For ScGa2InO6 (Cm), the biaxial strain in the (001) plane giving a density of 5.38 g/cm³ within 0.01 g/cm³ is located with PBEsol calculations in VASP 6.6.1. Runs are restricted to 0, +1, +2 and +3 %, and no other settings can be used.

Starting at 0 %, the result is 5.44 g/cm³.
It is known that stretching a crystal usually lowers its density. With the current value too high, +1 % was therefore chosen next, and 5.38 g/cm³ was obtained.
This result lies within the tolerance of the target value, so no further runs were made.